A search of films that contain indium for a target surface energy

This section shows how to search a set of 9 films that contain indium for a surface energy of 0.792 J/m², within 0.040 J/m². The surface energy of each candidate is calculated in turn with PET-MAD-S 1.6 in UPET. The following table gives the mean nearest-neighbour distance for every candidate. These values were obtained in earlier calculations.

```
candidate         crystal structure    film  mean nearest-neighbour distance (Å)
In2CS(11-20)                    R3m   5.7 Å                                 2.24
In2AsP(11-20)                  P3m1   4.2 Å                                 2.52
Ga3In2As5(100)                I-4m2   6.2 Å                                 2.50
Na3In2CoO6(010)                C2/m   4.7 Å                                 2.07
AlInP2(11-20)                   R3m   8.0 Å                                 2.39
Ca2In(010)                     Pnma  10.6 Å                                 3.31
In2TeC(11-20)                   R3m   5.9 Å                                 2.33
Cs2InAgF6(110)                Fm-3m   9.6 Å                                 2.30
Al2GaInN4(11-20)               P3m1   8.1 Å                                 1.89
```

Earlier results for films that contain indium show that those with a larger mean nearest-neighbour distance mostly have a lower surface energy. We use this trend to guide our choice. We begin with Al2GaInN4(11-20). Its surface energy comes out as 1.735 J/m². The result lies above the target. We therefore turn to In2AsP(11-20), which has a larger mean nearest-neighbour distance of 2.52 Å, and obtain 0.496 J/m². A linear estimate from the last two results suggests a mean nearest-neighbour distance of roughly 2.37 Å. Among those left, AlInP2(11-20) is the nearest, at 2.39 Å. Its result is 0.800 J/m². This is the crystal we were looking for, and the search ends here after three runs.